### Reaching a target band gap in MgS (rock salt) through the strain along [001] under uniaxial stress

The question is at which strain along [001] under uniaxial stress the band gap of MgS (rock salt) reaches 2.550 eV, within 0.004 eV. I answered it with WC calculations in PySCF 2.15.1. The crystal structures were relaxed with PBEsol beforehand, and these calculations use those geometries. Runs are restricted to the following settings: -1.5, -1, -0.5 and 0 %.

The first run is at 0 % and gives 2.606 eV. The first result, taken at the outermost setting, exceeded the target. The search can only move one way from there, so −0.5 % followed, giving 2.579 eV. Drawing a straight line through the last two results gives roughly −1.04 %. The next run is at −1 %, the nearest available setting, and gives 2.551 eV. That is within the tolerance, so the search stops here.